### BaTiO3 (cubic perovskite): in-plane stress against biaxial strain in the (001) plane

For BaTiO3 (cubic perovskite), the in-plane stress depends on the biaxial strain in the (001) plane. This search finds the biaxial strain in the (001) plane that gives an in-plane stress of -2.451 GPa, within 0.500 GPa. The calculations are done with optB88-vdW in CP2K. The available settings are limited to -1.5, -0.75, +0.75 and +1.5 %.

The first run is at +0.75 %. It gives 2.346 GPa.
The current value is too high. It is known that more stretching needs more tensile stress. The search therefore moves to -0.75 %, which gives -2.515 GPa.
This meets the tolerance. The workflow ends the search.